## Tuning the density of WS2 (P6_3/mmc) by biaxial strain in the (0001) plane

At which biaxial strain in the (0001) plane does the density of WS2 (P6_3/mmc) come to 7.672 g/cm³? The tolerance is 0.030 g/cm³. Runs are done with PBE+D3(BJ) in VASP 6.6.1. The available settings are -1.5, 0, +1.5 and +3 %. No others can be run.

Run 1, at 0 %: 7.882 g/cm³. Stretching a crystal usually lowers its density. The value so far is too high. So +1.5 % is tried next. It gives 7.687 g/cm³. The target was 7.672 g/cm³. This result is within the tolerance. No further runs are needed.